Our question concerns HfSiO4 (I4_1/amd): what biaxial strain in the (001) plane brings its mean nearest-neighbour distance to 1.7094 Å, give or take 0.0007 Å? To find out, we run r2SCAN calculations in VASP. The calculations in this exercise can only be run at the following settings: -1, -0.5, 0, +0.5 and +1 %.

The first calculation, at 0 %, yields 1.7038 Å. Our current result is too low, and we know that stretching a crystal usually moves its atoms apart. This tells us which side of the range to search, and the next run, with +0.5 %, gives 1.7072 Å. Fitting a straight line through the last two runs, we expect the target at about +0.82 %, so the next run is at +1 %, the nearest possible setting. It gives 1.7106 Å. Since +0.5 % and +1 % are neighbouring settings and neither of their results comes within the tolerance of the target, there is nothing left to try, even though the target of 1.7094 Å lies between them. We therefore record +1 %, with 1.7106 Å, as the closest setting, and note that linear interpolation puts the target at about +0.82 %.